# Searching over biaxial strain in the (0001) plane for a target minimum direct gap in MoTe2 (P6_3/mmc)

For MoTe2 (P6_3/mmc), we look for the biaxial strain in the (0001) plane that gives a minimum direct gap of 1.092 eV (within 0.008 eV). Calculations with PBE in FLEUR MaX-R8.1 will tell us. All structures had already been relaxed with rev-vdW-DF2. The calculations here used those structures. Keep in mind that we cannot pick any setting we like. Runs exist for -0.75, 0, +0.75 and +1.5 % and nothing else.

First try: 0 %. This gives 1.028 eV. The result lies below the target. One run gives no direction, so we test -0.75 %. That gives 1.087 eV. This is within the tolerance, and the search ends. In total we made two runs.